This memo tracks a search: for Ni3Mo (Pmmn), what biaxial strain in the (001) plane brings the volume per atom to 11.882 Å³ within 0.020 Å³? Each run uses r2SCAN in the unnamed code. The choice is restricted to the settings we can actually run, which are 0, +0.8, +1.6 and +2.4 %.

At 0 %, the first result is 11.541 Å³. So far the result is too low. We know that stretching a crystal usually gives it more volume, so that points to +1.6 % as the next setting. It gives 11.761 Å³. From the last two runs, a linear estimate lands at about +2.48 %. The closest setting we can use is +2.4 %. Result: 11.873 Å³. Good enough: it is inside the tolerance band around 11.882 Å³, so no further runs are needed.

The table below lists every run from this memo in the order it was carried out.

```
strain (%),volume per atom (Å³)
0,11.541
1.6,11.761
2.4,11.873
```